Finding the strain along [111] under uniaxial stress at which Hg4Te3Se (P-43m) reaches a target density

The task is to find the strain along [111] under uniaxial stress at which Hg4Te3Se (P-43m) has a density of 7.83 g/cm³, to within 0.01 g/cm³. Calculations with PBE+D3, performed in SIESTA, provide the answer. Calculations can be carried out only at the following settings: -3.6, -2.4, -1.2 and 0 %.

A first calculation is made at -3.6 %. The result is 7.97 g/cm³. Because the current value is too high and stretching a crystal usually lowers its density, the setting is moved accordingly. The run at -1.2 % gives 7.80 g/cm³. The target lies between the results at -3.6 % and -1.2 %, so the next run is made at -2.4 %, between them. It gives 7.83 g/cm³. This agrees with the target of 7.83 g/cm³ within the tolerance, which concludes the search after three runs.